# Target gap between filled and empty levels within a set of arsenic-doped crystals that contain phosphorus

Which of 16 arsenic-doped crystals that contain phosphorus has a gap between filled and empty levels of 0.96 eV, within 0.20 eV? To answer this, candidates are calculated one after another using PBE in VASP 6.6.1. Earlier calculations give the following values of change in volume per atom for the candidates.

| candidate | crystal structure | defect | change in volume (%) |
|---|---|---|---|
| AlGa2B2P5 | R3m | As-doped, cell of 30 atoms | 1.0 |
| AlGaIn4P6 | Pm | As-doped, cell of 24 atoms | 1.0 |
| BP | wurtzite | As-doped, cell of 36 atoms | 1.0 |
| GaInSbP | Pmm2 | As-doped, cell of 32 atoms | −1.4 |
| Li3PO4 | Pmn2_1 | As-doped, cell of 32 atoms | 2.3 |
| Ba3Zn3P2TeO14 | P321 | As-doped, cell of 46 atoms | 1.3 |
| Mg3P2 | Ia-3 | As-doped, cell of 40 atoms | 0.6 |
| InP | zinc blende | As-doped, cell of 32 atoms | 0.7 |
| TlSbPF | R3m | As-doped, cell of 28 atoms | −0.7 |
| GaPO4 | I-4 | As-doped, cell of 30 atoms | 1.7 |
| LiPF6 | R-3 | As-doped, +3% biaxial strain in the (0001) plane, cell of 32 atoms | 1.3 |
| Al2GaBP4 | Pm | As-doped, cell of 32 atoms | 0.9 |
| NbP | I4_1md | As-doped, −2% biaxial strain in the (001) plane, cell of 36 atoms | 0.4 |
| AlGa2PN2 | Cm | As-doped, cell of 36 atoms | 0.8 |
| LiPSe2 | Cc | As-doped, +2.4% biaxial strain in the (100) plane, cell of 32 atoms | 0.3 |
| CdSnSbP | R3m | As-doped, cell of 28 atoms | 0.7 |

For arsenic-doped crystals that contain phosphorus, previous results indicate that the gap between filled and empty levels is mostly larger where the change in volume per atom is larger, and the search makes use of this. As-doped Li3PO4 is taken first, and its gap between filled and empty levels is 4.90 eV. With the value above the target, a candidate with a smaller change in volume per atom is needed, and As-doped NbP (0.4 %) gives 0.00 eV. Linear estimate from the last two results: change in volume per atom about 0.8 %. Closest remaining candidate: As-doped AlGa2PN2, at 0.8 %. Result: 0.00 eV. Since the result is below the target, As-doped Ba3Zn3P2TeO14 is chosen next for its larger change in volume per atom of 1.3 %. Its result is 2.72 eV. Since the result is above the target, As-doped Al2GaBP4 is chosen next for its smaller change in volume per atom of 0.9 %. Its result is 0.83 eV. This is the crystal that was sought, and the search ends here.